Mean nearest-neighbour distance of ZrPtS4 (P2/m) as a function of biaxial strain in the (100) plane

Calculations with r2SCAN+D3(BJ) in VASP 6.6.1 are carried out at several settings of biaxial strain in the (100) plane in order to determine where the mean nearest-neighbour distance of ZrPtS4 (P2/m) reaches 2.4550 Å, within 0.0006 Å. Runs can be carried out at -1, 0, +1 and +2 % only.

At 0 %, the starting point, the calculation returns 2.4463 Å. At this stage the result is too low. It is known that stretching a crystal usually moves its atoms apart. The search therefore moves to +1 %, where the calculated value is 2.4505 Å. On a linear estimate from the last two runs, the target lies near +2.1 %. The closest setting available is +2 %, and the result there is 2.4550 Å. This value agrees with the target of 2.4550 Å within the tolerance, so no further run is required.